### Finding the share of Cs replaced by Rb that sets the formation energy of Cs2LiInCl6 (R-3m)

Which share of Cs replaced by Rb brings the formation energy of Cs2LiInCl6 (R-3m) to -1.9257 eV/atom? We accept results within 0.0020 eV/atom. Each run is done with GPAW at the r2SCAN level. Runs can be done at 0, 25, 50, 75 and 100 % and nowhere else. Any answer has to come from one of these settings.

Starting point: 50 %. This gives -1.9458 eV/atom. The result lies below the target. A second run at 75 % should show the direction. It gives -1.9356 eV/atom.

A straight line through the last two runs reaches the target at about 99 %. The nearest available setting is 100 %, which gives -1.9262 eV/atom. That is within the tolerance of the target. The search ends here.